The question addressed here is which of 13 crystals that contain antimony has a minimum direct gap of 0.87 eV, within 0.05 eV. The minimum direct gap is calculated with HSE06 in VASP 6.6.1 for one candidate at a time. Structural relaxation had been performed earlier with rev-vdW-DF2, and the resulting crystal structures were used as they were. For all candidates the mean atomic mass is known in advance, as the following table shows.

```
candidate    structure  mean atomic mass (u)
YGe2SbTe5         P3m1                110.44
VSn2SbO6          Amm2                 50.61
GeSb2Te3Se          Pm                111.13
GeSb2Se4           R3m                 90.29
AlGe2SbS5         P3m1                 50.48
AlGe2SbSe5        P3m1                 76.54
CuSn2SbBr8        P4mm                 88.50
Ge2Sb2Se2S3       P3m1                 71.43
InGe2SbSe5        P3m1                 86.30
SnBiSbSe4          R3m                109.33
AlGe2SbTe5        P3m1                103.56
GeBi2Sb2I2        R-3m                141.13
Sc2GeSb2Se7      P-3m1                 79.90
```

For crystals that contain antimony, earlier results indicate that a higher mean atomic mass mostly comes with a smaller minimum direct gap. This relation is used to direct the search. The first candidate is Sc2GeSb2Se7, and its minimum direct gap is calculated to be 0.77 eV. Because the value is below the target, AlGe2SbSe5 is tried next, since its mean atomic mass of 76.54 u is lower. It returns 0.91 eV. It follows that this is the crystal being looked for, found after two runs.